We search 10 films that contain iodine for a band gap of 0.6 eV within 0.1 eV, running PBE in Quantum ESPRESSO on one candidate after another. The table below lists the mean nearest-neighbour distance of each candidate from earlier calculations.

| candidate | crystal structure | film | mean nearest-neighbour distance (Å) |
|---|---|---|---|
| PdPtSbI(11-20) | P3m1 | 4.2 Å | 2.67 |
| AlCu2IN2(100) | I-4m2 | 3.8 Å | 2.04 |
| LaI3(10-10) | P6_3/m | 7.9 Å | 3.30 |
| CsPbI3(010) | Pnma | 4.9 Å | 3.19 |
| CsTlICl(110) | P4mm | 7.0 Å | 3.15 |
| K4I2O(100) | I4/mmm | 5.4 Å | 2.84 |
| Ca2PI(11-20) | R-3m | 12.9 Å | 2.91 |
| CsTlI2(10-10) | P-3m1 | 4.5 Å | 3.52 |
| Cu2ICl(010) | Pmc2_1 | 21.0 Å | 2.43 |
| Cs2SnI6(111) | Fm-3m | 20.9 Å | 3.19 |

Within films that contain iodine, a larger mean nearest-neighbour distance mostly means a larger band gap, as earlier results show. This trend steers the selection. First, CsTlI2(10-10) yields 2.8 eV. Above target. Next comes K4I2O(100), with a smaller mean nearest-neighbour distance (2.84 Å), and the result is 1.4 eV. A straight line through the last two results puts the target at a mean nearest-neighbour distance of about 2.45 Å. The closest remaining candidate is Cu2ICl(010), at 2.43 Å, and it gives 0.8 eV. Too high. The next choice is AlCu2IN2(100), with a smaller mean nearest-neighbour distance of 2.04 Å, and it returns 0.0 eV. After four runs, the search stops with no hit. The rule that guides it points to a mean nearest-neighbour distance from 2.04 Å to 2.43 Å, and the remaining candidates all lie outside that window. Cu2ICl(010) comes closest, with 0.8 eV.